Selection of a crystal with a given maximum zone-centre phonon frequency without LO shift from crystals that contain germanium

This search determines which of 10 crystals that contain germanium reaches a maximum zone-centre phonon frequency without LO shift of 261.6 cm⁻¹ within 20.0 cm⁻¹. The maximum zone-centre phonon frequency without LO shift is obtained with PET-OMAD-S in UPET, for one candidate per run. The following table gives the mean atomic mass of every candidate, which is available in advance.

<table>
<tr><th>candidate</th><th>structure</th><th>mean atomic mass (u)</th></tr>
<tr><td>Hf3Ge3N8</td><td>R-3m</td><td>61.82</td></tr>
<tr><td>HfTiGe2O8</td><td>Immm</td><td>41.63</td></tr>
<tr><td>Ti2Nb2Si3Ge</td><td>Pmm2</td><td>54.80</td></tr>
<tr><td>Mg3ZnGe2O8</td><td>R-3m</td><td>29.40</td></tr>
<tr><td>Si5GeSn2</td><td>Cmm2</td><td>56.31</td></tr>
<tr><td>Ti2Pd3MoGe3</td><td>Amm2</td><td>80.98</td></tr>
<tr><td>Ti3NbGe2</td><td>I4mm</td><td>63.63</td></tr>
<tr><td>CdAg5Ge2</td><td>Pmm2</td><td>99.63</td></tr>
<tr><td>GeO2</td><td>P4_2/mnm</td><td>34.88</td></tr>
<tr><td>Cu3AuGe4</td><td>P2/m</td><td>84.77</td></tr>
</table>

Among crystals that contain germanium, a higher mean atomic mass has mostly gone with a lower maximum zone-centre phonon frequency without LO shift in earlier results. The next candidate is chosen on this basis.

1. Candidate 1: Mg3ZnGe2O8. Calculated maximum zone-centre phonon frequency without LO shift: 741.0 cm⁻¹.
2. Above target. Selecting a higher mean atomic mass: Ti2Pd3MoGe3, mean atomic mass 80.98 u, result 269.6 cm⁻¹.

This is the crystal that was looked for. No further candidates are examined.